# Matching a wanted effective electron mass within single layers

Which of 10 single layers has an effective electron mass of 0.49 mₑ, within 0.04 mₑ? The effective electron mass is calculated with r2SCAN+D3(BJ) in the unnamed code, one candidate at a time. For each candidate, the band gap is known from earlier work. The table collects these results.

| candidate | band gap (eV) |
|---|---|
| TaVMoO8 | 1.789 |
| In2Se3 | 1.694 |
| WS2 | 1.968 |
| Zr2HfSe6 | 0.883 |
| Bi3SbTe6 | 1.158 |
| ScSiSe3 | 1.628 |
| MgSn5O6 | 3.102 |
| Ga4Se3S | 2.542 |
| Bi2Sb2Te5Se | 0.918 |
| Ga2SnI6 | 2.613 |

The choice follows a trend seen in earlier results for single layers. Those with a larger band gap mostly have a larger effective electron mass.

The first candidate is MgSn5O6. Its effective electron mass comes out at 1.49 mₑ. Since the result is too high, ScSiSe3 comes next. Its band gap of 1.628 eV is smaller. The calculation gives 0.61 mₑ. The value exceeds the target. A smaller band gap is called for. Bi3SbTe6 has 1.158 eV and gives 0.11 mₑ. No crystal was found. The window for the band gap was 1.158 eV to 1.628 eV. This window follows from the data and from the rule behind the search. None of the untried candidates falls inside it. The closest result was 0.61 mₑ, for ScSiSe3.